The aim is to find the biaxial strain in the (110) plane that brings the Fermi velocity of Pd (fcc) to 3.110 ×10⁵ m/s within 0.020 ×10⁵ m/s. We calculate this with PBEsol in VASP. We compute this quantity only at -3, -2, -1 and 0 %.

We start at 0 % and obtain 2.963 ×10⁵ m/s.

The search starts at one end of the range, where the value turns out too low. The remaining settings all lie on one side, and the run with -1 % returns 3.010 ×10⁵ m/s.

A straight line through the last two runs reaches the target at about -3.1 %. The nearest available setting, -3 %, gives 3.307 ×10⁵ m/s.

The straight line through the two most recent points crosses the target at roughly -1.7 %. Running at -2 %, as close as the settings allow, gives 3.120 ×10⁵ m/s.

With this value inside the tolerance around the target of 3.110 ×10⁵ m/s, the search concludes.